Calculations with MACE-MPA-0 in MACE 0.3.16, done one candidate at a time, were used to find which of 13 crystals of space group P4/mmm that contain oxygen has a bulk modulus of 152 GPa, within 3 GPa.

The volume per atom of each candidate is known from earlier calculations:

| candidate | volume per atom (Å³) |
|---|---|
| Mg2HfTiO6 | 12.57 |
| BaHf2PbO6 | 14.63 |
| AlPb2SbO6 | 12.70 |
| LiLaTi2O6 | 11.86 |
| Ba2FeSnO6 | 13.90 |
| KLaV2O6 | 12.03 |
| BaTa2PbO6 | 13.97 |
| BaSr2Hf3O9 | 14.42 |
| NaLaTi2O6 | 11.96 |
| KLaTi2O6 | 12.21 |
| KVO2 | 13.08 |
| Ca2ZrHfO6 | 14.11 |
| Ba2ZrNbO6 | 14.87 |

Previous results for crystals of space group P4/mmm that contain oxygen say that a larger volume per atom mostly means a lower bulk modulus, at least within this group. The search relies on that.

I started with LiLaTi2O6. Result: 190 GPa. Above target, so the next candidate has a larger volume per atom: BaTa2PbO6 at 13.97 Å³. It gives 171 GPa. That is above target. Next is Ba2ZrNbO6, with a larger volume per atom of 14.87 Å³. Result: 151 GPa. That is close enough to 152 GPa to be within the tolerance, so this crystal is the one sought.